For CoPtO2 (R-3m), the aim is a volume per atom of 10.29 Å³, within 0.03 Å³, by adjusting the biaxial strain in the (0001) plane. Each run is calculated with PBEsol in the unnamed plane-wave code. Calculations are available only at 0, +1.5, +3 and +4.5 %.

At 0 %, the first run yields 10.09 Å³. The result is too low, and because stretching a crystal usually gives it more volume, the search moves to +1.5 %, where the value is 10.31 Å³.

The search ends at +1.5 %, whose value of 10.31 Å³ meets the target, after two runs. An interpolation between the runs places exactly 10.29 Å³ at about +1.36 %.